**Search over biaxial strain in the (110) plane for a target density of TiN (rock salt)**

For TiN (rock salt), the question is which biaxial strain in the (110) plane gives a density of 5.664 g/cm³ within 0.009 g/cm³. Each run is a GFN1-xTB calculation in tblite. The answer is limited to the computed settings, which are -1, 0, +1 and +2 %.

The first run, at +1 %, gives 5.542 g/cm³.

The current result is too low, and stretching a crystal usually lowers its density. The search therefore moves to −1 %. This gives 5.666 g/cm³. This value is close enough to 5.664 g/cm³, so no further runs are needed. Total: two runs.